The question here is which biaxial strain in the (100) plane sets the density of YSc4N5 (Immm) to 4.757 g/cm³, within 0.010 g/cm³, and we answer it with PBE calculations in VASP 6.6.1. Calculations are possible at -3, -2, -1 and 0 % and at no intermediate or further settings.

A first calculation at 0 % gives 4.612 g/cm³.

The current result is too low. It is known that stretching a crystal usually lowers its density. The search accordingly steps to -2 %, where the value becomes 4.754 g/cm³. The result meets the target within the tolerance, and the search stops after two runs.